For Al2GaN3 (C222), the aim is a mean nearest-neighbour distance of 1.8909 Å, within 0.0010 Å, by adjusting the pressure. Each run is calculated with PBEsol in VASP. Calculations are available only at 0, 2.5, 5 and 7.5 GPa.

The initial run at 0 GPa yields 1.9028 Å. Since pressure usually brings the atoms closer together and the present value is too high, 5 GPa is the natural next setting. It yields 1.8877 Å. The results at 0 GPa and 5 GPa bracket the target. A run at 2.5 GPa, between the two, gives 1.8950 Å. The search ends without a match. The settings 2.5 GPa and 5 GPa are neighbours whose results bracket the target of 1.8909 Å, though both miss the tolerance. The closest result is that of 5 GPa, at 1.8877 Å, and a linear estimate puts the target at about 3.9 GPa.